Which biaxial strain in the (100) plane puts the minimum direct gap of BaZr2PbO6 (Amm2) at 3.620 eV, within 0.007 eV? Calculations with PBEsol in VASP 6.6.1 settle it. Runs are only available at -3, -2, -1 and 0 %.

Starting at 0 %: 3.748 eV. The value from the first run, at the edge of the available settings, is too high. That leaves one direction only, and -2 % gives 3.659 eV. Drawing a straight line through the last two results gives about -2.9 %. At -3 %, the closest setting, the result is 3.617 eV. That meets the target of 3.620 eV within the tolerance, so no further runs are needed.